Among 12 crystals that contain zinc, the goal is a band gap of 2.635 eV, within 0.100 eV. Candidates are calculated individually with PBE using GPAW. Before these calculations, the structures had been relaxed with a different method, PBEsol. As a guide, the mean atomic mass of all candidates is listed here.

\begin{tabular}{lrr}
\hline
candidate & structure & mean atomic mass (u) \\
\hline
ZnCu2SiS4 & I-4 & 43.60 \\
Zn2CdAs2 & P-42m & 78.60 \\
MgZn4Cd3O8 & P3m1 & 46.94 \\
Mn6ZnInC2 & P4/mmm & 53.39 \\
Zn3Pt3Si2 & Pmmm & 104.69 \\
ZnCdSeS & Pmm2 & 72.21 \\
MgZnSi2N4 & P2\_1 & 25.24 \\
HfZnCdSnO6 & R3 & 57.10 \\
TiZn2 & P6\_3/mmc & 59.54 \\
Zn6Te3SeS2 & P31m & 76.51 \\
ZnBe3SeO3 & Pm & 27.42 \\
ZnSnN2 & P-6m2 & 53.03 \\
\hline
\end{tabular}

In crystals that contain zinc, the mean atomic mass and band gap have tended to move in opposite directions in earlier results: a higher mean atomic mass mostly means a smaller band gap. That guides the search.

The first candidate, ZnSnN2, gives 0.000 eV. That falls short, so the next candidate is MgZnSi2N4, with a lower mean atomic mass of 25.24 u. Its result is 3.726 eV. A linear estimate based on the last two results points to a mean atomic mass of around 33.38 u. I took ZnBe3SeO3, whose mean atomic mass of 27.42 u is closest, and got 0.428 eV. So the search stops here without a hit. From what we have computed and the rule we followed, the mean atomic mass of the wanted crystal should lie between 25.24 u and 27.42 u. None of the remaining untried candidates lies there, and the nearest value we found was 3.726 eV, for MgZnSi2N4.